**Tuning the lattice parameter c of MgZn3Cd2O6 (Cm) by share of Zn replaced by Hg**

Target: a lattice parameter c of 8.087 Å within 0.030 Å for MgZn3Cd2O6 (Cm). Variable: share of Zn replaced by Hg. Calculations: SevenNet-l3i5, SevenNet 0.13.0. The admissible settings are 0, 33.3, 66.7 and 100 %, and no others.

At 100 %, the first run gives 8.713 Å. Since the first run already sat at an end of the range and came out too high, every remaining candidate lies on one side of it. Next: 33.3 %. Result: 8.350 Å.

Since the last step did not go far enough, the next run is further on, at 0 %. Result: 8.096 Å. The target is 8.087 Å, and this result is within the tolerance. Total: three runs.